Computational search for a given change in volume per atom in indium-doped crystals

From a set of 10 indium-doped crystals, a crystal with a change in volume per atom of 2.31 %, within 0.20 %, is to be found by successive PBEsol calculations with the unnamed code.

For each candidate, the distance to the site's neighbours obtained in earlier calculations is summarised in the table below.

| candidate | crystal structure | defect | mean distance to neighbours (Å) |
|---|---|---|---|
| ThGa2 | I4_1/amd | In-doped, +1.6% biaxial strain in the (001) plane, cell of 30 atoms | 2.543 |
| Si3N4 | P31c | In-doped, cell of 28 atoms | 2.035 |
| Mg3Sb2 | P-3m1 | In-doped, −1.5% biaxial strain in the (0001) plane, cell of 45 atoms | 3.094 |
| Mg5ZnO6 | Amm2 | In-doped, cell of 48 atoms | 2.148 |
| MoP | WC type | In-doped, cell of 36 atoms | 2.580 |
| Si3CO8 | C2 | In-doped, cell of 48 atoms | 2.049 |
| CaPd5Se | P4/mmm | In-doped, cell of 28 atoms | 2.834 |
| Ti3PbO8 | Cmmm | In-doped, cell of 48 atoms | 2.143 |
| CaGe2O5 | P-1 | In-doped, cell of 32 atoms | 2.123 |
| Mg2CdHgTe4 | P3m1 | In-doped, cell of 32 atoms | 2.890 |

Earlier results for indium-doped crystals show that a larger distance to the site's neighbours mostly goes with a smaller change in volume per atom, and this trend is used to guide the choice of candidates. For In-doped Mg3Sb2, chosen as the starting candidate, the change in volume per atom is found to be 0.58 %. As the result is too low, In-doped CaPd5Se is calculated next, its distance to the site's neighbours of 2.834 Å being smaller. It yields -0.80 %. For In-doped CaPd5Se, the deviation from the target increases rather than decreases, which shows that the distance to the site's neighbours is not all that matters. The search proceeds. A smaller distance to the site's neighbours is sought next because the value is too low, and In-doped Mg5ZnO6, with a distance to the site's neighbours of 2.148 Å, gives 2.29 %. With this value, the target of 2.31 % is reached, and this crystal was taken as the answer after three runs.